Looking through crystals of space group R3m for the target minimum direct gap

We search 9 crystals of space group R3m for one with a minimum direct gap of 0.8 eV, give or take 0.1 eV, running WC in FLEUR MaX-R8.1 for one candidate at a time. Before these calculations, another method, PBEsol, relaxes the crystal structures.

Known beforehand for all candidates, the mean atomic mass is:

```
candidate  mean atomic mass (u)
ScGaN2                       36
ScAlN2                       25
ScInN2                       47
GeSe                         76
AlBBiAs                      80
Al2BiSb                      96
MgTiO3                       24
SnC                          65
TiSiC2                       25
```

For crystals of space group R3m, earlier results link a higher mean atomic mass to a smaller minimum direct gap in most cases. That guides which candidate comes next.

1. The calculation for Al2BiSb, our first pick, gives 0.4 eV.
2. The result lies below the target. Next is AlBBiAs, whose mean atomic mass is lower (80 u), and it yields 0.2 eV.
3. AlBBiAs goes the wrong way despite its mean atomic mass. The mean atomic mass alone does not decide the outcome, and the search goes on. We need a higher value and turn to SnC, with a lower mean atomic mass of 65 u. It returns 0.8 eV.

This crystal fits 0.8 eV, so the search closes after three runs.